# Progress report: biaxial strain in the (001) plane and the volume per atom of Li2FeO3 (C2/m)

The aim of this search is the biaxial strain in the (001) plane that brings the volume per atom of Li2FeO3 (C2/m) to 7.726 Å³ within 0.020 Å³. All runs use PBEsol in VASP. I can only run calculations at the following settings: -2, -1, 0, +1 and +2 %.

I started at 0 %, which gives 7.964 Å³. The value so far was too high. Since stretching a crystal usually gives it more volume, I moved to -2 %, on the side this points to, and obtained 7.727 Å³. With that, the target of 7.726 Å³ is met within the tolerance, after two runs in total.